The question is at which biaxial strain in the (100) plane the density of Al3Ga2As2P3 (Cm) reaches 3.845 g/cm³, within 0.010 g/cm³. Calculations with LDA in CP2K 2026.2 answer it. Each run must use one of the settings -4.5, -3, -1.5 and 0 %.

The first run, at 0 %, gives 3.693 g/cm³. It is known that stretching a crystal usually lowers its density. The value reached so far is too low. The next run therefore uses -1.5 %. Its result is 3.769 g/cm³.

The last two runs define a straight line. It meets the target at about -3.0 %. At -3 %, the nearest setting, the value is 3.847 g/cm³. This value counts as a match for the target of 3.845 g/cm³. The search ends here.